### Finding a crystal with a target minimum direct gap among crystals that contain phosphorus

The question is which of 9 crystals that contain phosphorus has a minimum direct gap of 3.349 eV, within 0.100 eV. The minimum direct gap is calculated for one candidate at a time with PBE+D4 in VASP. All structures used here come from an earlier relaxation with PBE.

The mean atomic mass is already known for every candidate, as listed below.

| candidate | mean atomic mass (u) |
|---|---|
| AlBP2 (R3m) | 24.93 |
| Li2Zn2AsP (R3m) | 41.76 |
| BP (zinc blende) | 20.89 |
| GaAlP2 (P3m1) | 39.66 |
| AlPO4 (P2_1) | 20.33 |
| K4Li2AsP (Amm2) | 34.52 |
| Ga2InP3 (P3m1) | 57.86 |
| AlP (zinc blende) | 28.98 |
| GaP (zinc blende) | 50.35 |

Earlier results show that, for crystals that contain phosphorus, those with a higher mean atomic mass mostly have a smaller minimum direct gap. The choice of candidates follows this.

The first candidate is Li2Zn2AsP, with a minimum direct gap of 0.928 eV. The value is below the target. A crystal with a lower mean atomic mass is needed, so I took BP (mean atomic mass of 20.89 u), and it gives 3.393 eV. That is within tolerance, so this crystal is the answer to the search.